The aim was to find the pressure at which the band gap of Cs2InAuCl6 (Pmn2_1) came to 0.90 eV, within 0.02 eV. The runs used LDA in GPAW 26.7.0. All crystal structures had been relaxed beforehand using PBE. Only a fixed set of settings was available for the simulations: 0, 2, 4 and 8 GPa.

At 0 GPa, the starting point, the result was 0.80 eV. Since the first run, at one end of the settings, had landed too low, the remaining candidates all lay on one side of it. The calculation at 4 GPa followed and returned 0.91 eV. That settled it. The result lay within the tolerance, and two runs had been enough. The runs, interpolated, placed exactly 0.90 eV near 3.64 GPa.